Pressure as a route to a target change in volume per atom in KLaSn2O6 (P4/mmm)

This search looks for the pressure at which the change in volume per atom of KLaSn2O6 (P4/mmm) equals −3.399 %, to within 0.200 %. All runs are done with CHGNet 0.3.0 in the chgnet package. The search is limited to the settings 2.5, 5, 7.5 and 10 GPa, since runs are possible there and nowhere else.

Starting at 2.5 GPa, the calculation gives −1.741 %. An end setting was tried first, and the value it gave lies above the target. The remaining candidates are therefore all on one side. 7.5 GPa is next and yields −4.556 %. Drawing a straight line through the last two results puts the target near 5.4 GPa. The next run is at 5 GPa, the nearest setting available, and gives −3.261 %. This is within the tolerance. The search is complete.